### A chosen density for AlGaIn2O6 (P-6m2), reached by varying the pressure

At which pressure does the density of AlGaIn2O6 (P-6m2) reach 6.328 g/cm³, within 0.010 g/cm³? Calculations with r2SCAN in the unnamed plane-wave code should answer this. Keep in mind that runs are restricted to 0, 2, 4 and 8 GPa.

We start at 4 GPa and get 6.387 g/cm³. The value so far is too high. Since pressure raises the density, the next setting to try is 0 GPa. It gives 6.267 g/cm³. The last two runs, joined by a straight line, point to about 2.0 GPa. So the next run is at 2 GPa, the nearest setting available, and it gives 6.328 g/cm³. That is within the tolerance, so the search stops here.

Every calculation mentioned above appears below, in running order.

```
pressure (GPa)  density (g/cm³)
4                         6.387
0                         6.267
2                         6.328
```